# Tuning ZrO2 (P2_1/c) to a chosen uniaxial stress by varying the strain along [001] under uniaxial stress

Our aim is a uniaxial stress of −1.77 GPa for ZrO2 (P2_1/c), within 0.30 GPa. The setting to vary is the strain along [001] under uniaxial stress, and each run is a rigid-ion Morse calculation in LAMMPS. Runs can be done at -2, -1, +1 and +2 %, but not at any setting in between or beyond.

The first run, at +2 %, gives 2.35 GPa. So far the value is too high. Since more stretching needs more tensile stress, the next setting to try is −1 %, which gives −1.89 GPa. That falls close enough to −1.77 GPa, and the search is done. For exactly −1.77 GPa, interpolation between the runs gives a setting of about −0.92 %.